Using PET-OMat-S in UPET, we determine the biaxial strain in the (001) plane at which ZrCrN2 (P4/mmm) attains a density of 6.304 g/cm³, to within 0.010 g/cm³. We compute this quantity only at 0, +0.75, +1.5 and +2.25 %.

A first calculation at 0 % gives 6.520 g/cm³. Because stretching a crystal usually lowers its density and the present value is too high, we choose +1.5 % as the next setting. It gives 6.373 g/cm³. From a linear estimate, the target lies at about +2.20 %. The nearest setting we can use is +2.25 %, and it yields 6.300 g/cm³. The result meets the tolerance, and no further runs are needed.